Search over 8 crystals of space group I4_1/amd. Target density: 8.0 g/cm³ within 0.1 g/cm³. Each candidate is a separate vdW-DF calculation in SIESTA. The mean atomic mass is already known for every candidate:

```json
[
  {"candidate": "ZrSiO4", "mean atomic mass (u)": 30.55},
  {"candidate": "HfO2", "mean atomic mass (u)": 70.16},
  {"candidate": "NaScO2", "mean atomic mass (u)": 24.99},
  {"candidate": "TiO2", "mean atomic mass (u)": 26.62},
  {"candidate": "NaReO4", "mean atomic mass (u)": 45.53},
  {"candidate": "SiO2", "mean atomic mass (u)": 20.03},
  {"candidate": "ZrCO4", "mean atomic mass (u)": 27.87},
  {"candidate": "CsReO4", "mean atomic mass (u)": 63.85}
]
```

The search relies on earlier results for crystals of space group I4_1/amd. In these, the density is mostly higher where the mean atomic mass is higher.

1. The first candidate is ZrCO4. Its density comes out as 4.7 g/cm³.
2. Too low. So the next pick has a higher mean atomic mass. CsReO4, with 63.85 u, gives 4.7 g/cm³.
3. That is too low. Next comes a crystal with a higher mean atomic mass: HfO2, at 70.16 u. It gives 8.0 g/cm³.

This crystal fits. The search is complete after three runs.